The task was to set the strain along a shortest lattice vector under uniaxial stress so that GaSe (single layer) had a minimum direct gap of 1.820 eV, within 0.008 eV. Calculations with PW91 in GPAW answered it. The answer had to come from runs at -1, -0.5, 0, +0.5 and +1 %. Those were the only settings allowed.

The search began at 0 %, which gave 1.906 eV. This was too high. With one run only, the direction was unknown. A run at +0.5 % gave 1.865 eV.

Fitting a straight line to the last two points gave about +1.05 %. At +1 %, the nearest available setting, the value was 1.824 eV. This was within the tolerance. The search stopped.